This search covers 13 crystals that contain silicon. The target is a minimum direct gap of 5.5 eV, within 0.2 eV. We run PBE in Quantum ESPRESSO for one candidate at a time.

Here is the mean nearest-neighbour distance for each candidate, taken from earlier calculations.

| candidate | structure | mean nearest-neighbour distance (Å) |
|---|---|---|
| SiO2 | P4_32_12 | 1.6257 |
| Si5GeN8 | Pm | 1.7506 |
| Si3SnO8 | C2 | 1.6571 |
| MgSiAs2 | I-42d | 2.4503 |
| Si2SnC3 | P3m1 | 1.8364 |
| Si4Ge | C2/m | 2.3763 |
| SiGe2SnS5 | Cm | 2.3560 |
| Si2GeSn3N8 | Pm | 1.8449 |
| HfZn4Si2GeN8 | P1 | 1.8666 |
| SiGe3 | R3m | 2.4420 |
| Si3Ge7 | R3m | 2.4314 |
| HfSi2O6 | C2 | 1.6632 |
| CrAg6SiO8 | R3 | 1.8569 |

For crystals that contain silicon, earlier results show that a larger mean nearest-neighbour distance mostly goes with a smaller minimum direct gap. We use this to pick the next candidate.

First we calculate SiGe3. Its minimum direct gap is 0.2 eV. This is too low. So we pick a crystal with a smaller mean nearest-neighbour distance: SiO2, with 1.6257 Å. It gives 5.5 eV. This value is close enough to 5.5 eV. We have found our crystal.